Using VASP 6.6.1 with PBEsol, effective electron mass is calculated candidate by candidate to find which of 11 crystals that contain antimony reaches 0.11 mₑ within 0.02 mₑ. The table below lists the band gap of each candidate, known from earlier calculations.

```
candidate	structure	band gap (eV)
LaSbO4	Cmc2_1	2.3
Ga5SbAs2P2	Cm	0.5
In5SbP4	I-4	0.3
CdSb2	Pna2_1	0.6
RbMgSb	P4/nmm	1.1
Sn2Sb2O7	Fd-3m	2.0
AlGa2SbAs2	C2	0.5
Mg3SbH3	Pm-3m	1.3
Ca2MgSb2H4O10	P-1	2.7
GaSbO4	C2/m	1.3
TaSbO5	Pmc2_1	0.2
```

For crystals that contain antimony, earlier results show that a larger band gap mostly goes with a larger effective electron mass. This trend guides the choice of the next candidate.

Starting with GaSbO4 yields 0.22 mₑ.

Since the value is too high, CdSb2 is tried next, having a smaller band gap of 0.6 eV. It yields 0.11 mₑ.

This crystal is the one sought, and the search ends after two runs.